### Finding the biaxial strain in the (001) plane at which CsAu (CsCl type) reaches a target volume per atom

We want the biaxial strain in the (001) plane at which CsAu (CsCl type) has a volume per atom of 36.03 Å³. A tolerance of 0.04 Å³ is allowed. The runs use PBEsol in VASP 6.6.1. The available settings are -1, -0.5, 0, +0.5 and +1 %. No other values can be run.

Starting at 0 % gives 36.22 Å³.

We try −1 % next, because the value is too high and stretching a crystal usually gives it more volume. The run gives 35.86 Å³.

The last two runs define a straight line. It meets the target at roughly −0.53 %. At −0.5 %, the nearest setting, we get 36.04 Å³.

This meets the target of 36.03 Å³. The search took three runs.